## Picking one of the crystals of the NiAs type by its volume per atom

There are 12 crystals of the NiAs type to choose from. The target is a volume per atom of 20.0 Å³, with a tolerance of 0.4 Å³. The candidates are calculated one after another with SCAN in VASP. The following table gives the mean atomic mass of each candidate, which is already known.

| candidate | mean atomic mass (u) |
|---|---|
| InBi | 161.9 |
| PdSn | 112.6 |
| NiSb | 90.2 |
| AuSn | 157.8 |
| CuPt | 129.3 |
| CuSn | 91.1 |
| MgSe | 51.6 |
| NiSn | 88.7 |
| NbCu | 78.2 |
| VS | 41.5 |
| PdTe | 117.0 |
| HfN | 96.2 |

The choice of candidate follows earlier results. For crystals of the NiAs type, the mean atomic mass and the volume per atom mostly rise together.

The first candidate is NiSb. Its volume per atom comes out as 16.8 Å³. This is too low. The next choice is PdSn, which has a higher mean atomic mass of 112.6 u. Its result is 19.9 Å³. This crystal meets the target. No further candidates need to be checked.